The shear strain between [001] and [100] is varied until the calculated minimum direct gap of MgSiAs2 (I-42d) comes within 0.007 eV of 1.716 eV. All runs use DD-RSH-CAM in the unnamed code. The structures used here had been relaxed previously with a separate method, r2SCAN. Results may be obtained at 0, +1.8, +3.6 and +5.4 %, but not at intermediate or other settings.

A first calculation at 0 % gives a value of 1.860 eV. At the limit of the range the value obtained was higher than required. The search therefore moves inward to +1.8 %, for which the calculation gives 1.842 eV. The next run continues in the same direction, to +3.6 %, as the last step did not go far enough. It gives 1.790 eV. The straight line through the two most recent points crosses the target at about +6.2 %. A run at +5.4 %, the nearest available setting, gives 1.712 eV. As this is within the tolerance of the target value, no further runs were made. The search required four runs.

The table below lists each run in the sequence in which it was performed.

```
strain (%)	minimum direct gap (eV)
0	1.860
1.8	1.842
3.6	1.790
5.4	1.712
```